At which share of Cd replaced by Hg does CdTe (zinc blende) have a mean nearest-neighbour distance of 2.7681 Å? Tolerance 0.0008 Å. Runs use LDA in GPAW 26.7.0. Settings are limited to 0, 25, 50, 75 and 100 %. Other values cannot be run.

At 50 % the value is 2.7717 Å. Value too high so far. Direction unknown, so tried 0 %. Got 2.7663 Å. From a straight line through the last two results: about 17 %. Nearest setting, 25 %, gives 2.7683 Å. The result is within the tolerance. The search is finished after three runs.